# Choosing the strain along [0001] under uniaxial stress for a wanted band gap of Li2TaCo3O8 (R-3m)

The band gap of Li2TaCo3O8 (R-3m) should come to 0.861 eV, within 0.005 eV. Runs with PBE in SIESTA search for the strain along [0001] under uniaxial stress that gives it. The geometries used here were relaxed with PBEsol beforehand. Settings are limited to -2, -1, 0, +1 and +2 %.

A first run at +1 % yields 0.835 eV. This is below the target. With a single run the direction is unclear, so +2 % is tried next: 0.807 eV. A straight line through the two latest runs hits the target at about +0.1 %. At 0 %, the nearest available setting, the result is 0.861 eV. The result is within tolerance, which ends the search after three runs.

Below are all runs from this page, in the order they were made.

```
strain (%)	band gap (eV)
1	0.835
2	0.807
0	0.861
```